## Data for ZrSi3O8 (Fmm2): effective electron mass against biaxial strain in the (100) plane

The biaxial strain in the (100) plane at which the effective electron mass of ZrSi3O8 (Fmm2) comes to 0.80 mₑ, within 0.01 mₑ, is sought. Calculations were performed with r2SCAN in VASP. No settings other than -1.5, 0, +1.5 and +3 % were considered in the calculations.

A first run is made at +3 %. It gives 0.88 mₑ. A value that was too high was obtained in the first run, which used one of the two extreme settings. The remaining candidates all lay on one side, and +1.5 % was taken next. The result was 0.81 mₑ. The target 0.80 mₑ is thereby reached within the tolerance, and no further runs were made.